Matching a required maximum zone-centre phonon frequency without LO shift within crystals that contain aluminium

For 10 crystals that contain aluminium I look for a maximum zone-centre phonon frequency without LO shift of 774.1 cm⁻¹, allowing 20.0 cm⁻¹. The maximum zone-centre phonon frequency without LO shift is calculated in MACE 0.3.16 with MACE-MPA-0, one candidate after another.

Earlier calculations give the following values of volume per atom for the candidates.

| candidate | volume per atom (Å³) |
|---|---|
| AlCu2Ag (F-43m) | 14.1 |
| NbAlO4 (Cmmm) | 10.7 |
| Al3BP2N2 (P-4m2) | 13.1 |
| Al2Ni2Cu3Pt3 (Pm) | 13.5 |
| Al4GaP5 (Imm2) | 20.7 |
| KHf2AlO6 (P4/mmm) | 13.8 |
| Al3FePt4 (P3m1) | 14.8 |
| NbAlO4 (Pmn2_1) | 13.8 |
| AlB2 (P6/mmm) | 8.4 |
| AlPt2Mo (Pmm2) | 15.0 |

I choose candidates with the help of earlier results for crystals that contain aluminium: in these, the volume per atom and the maximum zone-centre phonon frequency without LO shift mostly move in opposite directions, so a larger volume per atom points to a lower maximum zone-centre phonon frequency without LO shift.

The first candidate is Al3BP2N2, and its maximum zone-centre phonon frequency without LO shift comes out as 621.3 cm⁻¹. Since the result lies below the target, I choose a candidate with a smaller volume per atom. It is NbAlO4 (Cmmm) (10.7 Å³), and the result is 781.3 cm⁻¹. This is the crystal I was looking for.